A band gap of 3.082 eV, within 0.020 eV, was sought for Ge2N2O (Cmc2_1) by varying the biaxial strain in the (010) plane. All runs were performed with rSCAN in VASP. The geometries were taken from an earlier relaxation with PBE. No settings other than -3, -2, -1 and 0 % can be used in the calculations.

The search was begun at 0 %, where 2.949 eV was obtained. Since the first run, at the outermost setting, gave too low a value, only one direction was left open. Accordingly, -2 % was examined next, and 3.177 eV was obtained.

According to a straight line through the two latest results, the target lies at about -1.2 %. At -1 %, the nearest possible setting, 3.072 eV was obtained. The target of 3.082 eV was thus met within the tolerance, and no further runs were made.